This page tracks a search through 8 crystals that contain nitrogen for a density of 12.662 g/cm³ within 0.300 g/cm³, with each candidate calculated separately in VASP at the r2SCAN level. The mean atomic mass is already known for every candidate and is listed below.

| candidate | mean atomic mass (u) |
|---|---|
| Ta2NbCN2 (P-6m2) | 82.5 |
| Ti2NbCN2 (Imm2) | 38.1 |
| Zr8Te3SeN8 (Imm2) | 65.2 |
| TaNb4CN4 (Amm2) | 62.1 |
| In5SbP2N2 (R3m) | 78.6 |
| Y6ScInN8 (P2/m) | 50.3 |
| Ta5NbC2N4 (Cm) | 89.8 |
| Nb2CN (P4/nmm) | 53.0 |

The choice is guided by a pattern seen in earlier results for crystals that contain nitrogen: a higher mean atomic mass mostly comes with a higher density.

The first candidate is Ti2NbCN2, and its density comes out as 6.226 g/cm³.

Because the result is too low, we choose Ta2NbCN2 next, whose mean atomic mass of 82.5 u is higher. Its value is 12.318 g/cm³.

From a straight line through the previous two points, the target should correspond to a mean atomic mass near 85.0 u. Ta5NbC2N4, with 89.8 u, is the closest candidate left and comes out at 12.781 g/cm³.

This crystal meets the tolerance, and the search closes after three runs.